We sought, among 11 crystals that contain antimony, one with a Young's modulus of 60.60 GPa, within 1.00 GPa. The Young's modulus was calculated for one candidate at a time, using PET-OMAD-S+D3(BJ) in UPET. Below, the candidates are listed together with their mean nearest-neighbour distance, taken from earlier calculations.

```
candidate        structure  mean nearest-neighbour distance (Å)
Sb2TeSeS               R3m                                2.791
Ca3Ag3SbAsP            P-6                                2.744
Al2SbAs               Ima2                                2.495
AlSb           zinc blende                                2.636
Al3InSb3As             R3m                                2.557
Al8Sb6AsP             Amm2                                2.514
Bi2Sb2Te2Se3S           Cm                                2.813
BiSb5Te6Se3             Cm                                2.954
AlIn3Sb4              Pmm2                                2.711
Zn2SiGeSb4             I-4                                2.574
AlGaInSb3               Cm                                2.647
```

Among crystals that contain antimony, a larger mean nearest-neighbour distance has mostly gone with a lower Young's modulus in earlier results. The search was guided by this relation.

1. We began with Ca3Ag3SbAsP, whose Young's modulus comes out as 109.43 GPa.
2. With the value above the target, we turned to BiSb5Te6Se3, whose mean nearest-neighbour distance is larger at 2.954 Å, giving 53.79 GPa.
3. Next, Bi2Sb2Te2Se3S was chosen for its smaller mean nearest-neighbour distance of 2.813 Å, since the previous value was too low. It yields 61.11 GPa.

This crystal is therefore the one sought, and the search ended after three runs.